Calculations with PBE in GPAW are used to find the biaxial strain in the (010) plane at which the mean nearest-neighbour distance of SiGe7 (Cm) equals 2.4471 Å to within 0.0030 Å. Within this work, runs are possible at -2, -1, 0, +1 and +2 % and at no other settings.

A first run is made at +1 % and gives 2.4757 Å.

It is known that stretching a crystal usually moves its atoms apart. With the present value too high, the next run therefore uses -1 %, which yields 2.4490 Å.

The tolerance is satisfied at this point, which concludes the search.